Finding the biaxial strain in the (0001) plane that gives NaS (P6_3/mmc) a chosen minimum direct gap

Calculations with GLLB-SC in GPAW are used to find the biaxial strain in the (0001) plane at which NaS (P6_3/mmc) has a minimum direct gap of 2.950 eV, to within 0.010 eV. All structures used here had first been relaxed with r2SCAN. At settings other than 0, +1, +2 and +3 %, no runs could be done.

We start at 0 %, which gives 2.808 eV.

With the first run at the limit of the range and its value too low, only the settings on the far side were left to try. +2 % came next and gave 2.952 eV.

This meets the target within the tolerance, which ended the search.

An interpolation between the runs gives about +1.97 % as the setting for exactly 2.950 eV.